At which shear strain between [1-100] and [0001] does the Fermi velocity of TaNbCN (R3m) come to 7.626 ×10⁵ m/s, within 0.010 ×10⁵ m/s? The search answers this with PBE calculations in the unnamed code. Calculations are available only at 0, +2.25, +4.5 and +6.75 %.

Run 1 is at 0 % and gives 7.674 ×10⁵ m/s. The first run used an extreme setting. Its value was too high. Only settings on one side remain. The next run uses +2.25 %. It gives 7.626 ×10⁵ m/s. The tolerance is met. The search took two runs in total.